Setting the mean nearest-neighbour distance of Zr2HfTiO8 (C222) by biaxial strain in the (010) plane

Which biaxial strain in the (010) plane gives Zr2HfTiO8 (C222) a mean nearest-neighbour distance of 2.046 Å? A deviation of up to 0.002 Å is accepted. The mean nearest-neighbour distance is calculated with MACE-MPA-0 in MACE. Runs are possible only at -3, -1.5, 0, +1.5 and +3 %.

A first calculation at 0 % gives 2.037 Å. So far the result is too low. We know that stretching a crystal usually moves its atoms apart. That points to +1.5 %, which gives 2.047 Å. So +1.5 % is the answer. It gives 2.047 Å, within tolerance. Between the runs, interpolation gives about +1.35 % for exactly 2.046 Å.